Here we have 12 crystals of three elements, and we look for one with a transverse speed of sound of 1.710 km/s, within 0.100 km/s. The transverse speed of sound is calculated for one candidate at a time with PET-OMAD-S in UPET.

Before we start, the table shows the known mean atomic mass of every candidate.

| candidate | structure | mean atomic mass (u) |
|---|---|---|
| Al2NiCu | Heusler | 44.05 |
| MgCdSe2 | R3m | 73.66 |
| Mo6SbTe8 | R-3 | 114.55 |
| HfTaMo2 | P4/mmm | 137.84 |
| KCdCl3 | cubic perovskite | 51.57 |
| TaNbB2 | Amm2 | 73.87 |
| V4C3O | Cmmm | 31.98 |
| ZrSi7C8 | Pm | 23.99 |
| MgSnAs2 | P3m1 | 73.21 |
| WMoS6 | P4/mmm | 59.02 |
| Ca2MgSe3 | P-3m1 | 56.90 |
| Al8Ru3Os | Immm | 59.11 |

Earlier results tell us something useful about crystals of three elements: when the mean atomic mass is higher, the transverse speed of sound is mostly lower. This guides which candidate we pick.

For Ca2MgSe3, the first one we try, the transverse speed of sound is 2.887 km/s. We are above the target, which points to a higher mean atomic mass. The next candidate is TaNbB2, with a mean atomic mass of 73.87 u, and it gives 4.088 km/s. The result for TaNbB2 moved away from the target, against the rule of thumb. So the mean atomic mass does not decide everything here, and we carry on with the search. To bring the value down, we go to a crystal with a higher mean atomic mass: HfTaMo2, at 137.84 u. This gives 1.685 km/s. That is the crystal we wanted. The search ends here.